There are 9 crystals of space group I-42m that contain selenium to choose from, and the goal is a lattice parameter a of 6.36 Å within 0.01 Å. Candidates are calculated in turn with HSE06 in the unnamed plane-wave code. For each candidate the mean atomic mass is already available, as listed here.

| candidate | mean atomic mass (u) |
|---|---|
| AlCd2AuSe4 | 95.58 |
| Zn2GaAgSe4 | 78.03 |
| CdCu2SnSe4 | 84.26 |
| Cu2ZnSnSe4 | 78.38 |
| Al4GeSb2Se | 62.88 |
| ZnAl2Se4 | 62.18 |
| Ga4GeSb2Se | 84.25 |
| In4GeSb2Se | 106.80 |
| Cu2HgSiSe4 | 83.96 |

Among crystals of space group I-42m that contain selenium, a higher mean atomic mass has mostly gone with a larger lattice parameter a in earlier results, so the next candidate is chosen accordingly. The first candidate is Zn2GaAgSe4, with a lattice parameter a of 5.85 Å. Since the value falls short, a candidate with a higher mean atomic mass comes next. That is In4GeSb2Se (106.80 u), which gives 6.37 Å. This is close enough to 6.36 Å, and the search ends here after two runs.